Goal: the share of Se replaced by S at which the density of GeSnSe4 (P2/m) reaches 5.382 g/cm³, within 0.070 g/cm³. Calculations use optB88-vdW in VASP. The choice is limited to 0, 25, 50, 75 and 100 %. Runs at other settings are not possible.

At 50 %, the first calculation gives 4.829 g/cm³. This is too low. One run does not show which way to go, so a second run is made at 100 %. It gives 4.052 g/cm³.

The last two points on a straight line give about 14 % for the target. The run goes to 25 %, the nearest option, and gives 5.252 g/cm³. The change was in the right direction. A further step to 0 % gives 5.609 g/cm³. The target of 5.382 g/cm³ is not met by any setting. It lies between the results for 0 % and 25 %. Both miss the tolerance. 25 % gives the closest value, 5.252 g/cm³. Interpolation suggests about 16 %.